## Locating the pressure that yields a desired density for GeSnO4 (Cmmm)

This section locates the pressure at which the calculated density of GeSnO4 (Cmmm) equals 6.35 g/cm³, within 0.01 g/cm³. All runs use rev-vdW-DF2 in CP2K 2026.2. Only the settings 0, 2.5, 5 and 7.5 GPa are admissible for the calculations.

The search begins at 0 GPa, with a result of 6.26 g/cm³. 5 GPa is chosen next because the value is too low and pressure raises the density. This run gives 6.43 g/cm³. From a straight line through the last two runs, the target lies near 2.6 GPa. Running at the nearest setting, 2.5 GPa, yields 6.35 g/cm³. This lies within the tolerance, and the search ends after three runs.